# Finding the biaxial strain in the (001) plane that gives HgZnTe2 (P-4m2) a desired volume per atom

Calculations with PBEsol in Quantum ESPRESSO are used to determine the biaxial strain in the (001) plane at which HgZnTe2 (P-4m2) reaches a volume per atom of 31.394 Å³, allowing a deviation of 0.020 Å³. Calculations are available only at 0, +0.5, +1 and +1.5 %, so the answer can be given only in terms of these settings.

The search begins at +1.5 %, where the calculation yields 31.506 Å³.
The present value is too high. Given that stretching a crystal usually gives it more volume, the appropriate step is towards +0.5 %, and the run at that setting returned 31.301 Å³.
A straight line through the last two runs reaches the target at about +0.95 %. The nearest available setting is +1 %, which gives 31.406 Å³.
No further calculation is required, as this result already lies within the tolerance.